Which of these 9 crystals that contain magnesium has a band gap of 1.316 eV, within 0.300 eV? The band gap is calculated with HSE06 in the unnamed code, one candidate at a time. These calculations start from structures that were relaxed with r2SCAN beforehand.

For each candidate, the mean atomic mass is already available:

```
candidate	structure	mean atomic mass (u)
MgCd2O3	P3m1	49.5
SrMg2BiSb	P3m1	93.4
MgSn2O3	P3m1	51.6
Mg3CdGe2	Pn-3m	55.1
Sr2MgCd3Bi2Sb2	Cm	119.8
MgSO4	Cmcm	20.1
MgZn2O3	P3m1	33.8
CaMgC2O6	R-3	18.4
MgO	rock salt	20.2
```

For crystals that contain magnesium, earlier results point to a rule: a higher mean atomic mass usually means a smaller band gap. That guides the choice of candidates. We start with MgO, which gives 6.541 eV. The result is above the target, so the next candidate should have a higher mean atomic mass. SrMg2BiSb, with 93.4 u, comes out at 1.381 eV. That fits, so the search stops with this crystal.